### Search over strain along [0001] under uniaxial stress for a target volume per atom of LaYAl2O6 (R32)

The question addressed is at which strain along [0001] under uniaxial stress the volume per atom of LaYAl2O6 (R32) reaches 10.686 Å³, within 0.010 Å³. This is answered by PBEsol calculations in GPAW. For this question, results can be obtained at -1.2, 0, +1.2 and +2.4 % only.

A first run was made at 0 %, giving 10.524 Å³. The result so far is too low. Given that stretching a crystal usually gives it more volume, the appropriate next setting is +1.2 %, and the value obtained with it is 10.603 Å³. A straight line through the last two runs reaches the target at about +2.5 %. The nearest available setting, +2.4 %, was run next and gave 10.683 Å³. This agrees with the target of 10.686 Å³ within the tolerance. The search is therefore completed, after three runs.

A summary of all runs is given below, arranged in the order of their execution.

```
strain (%)	volume per atom (Å³)
0	10.524
1.2	10.603
2.4	10.683
```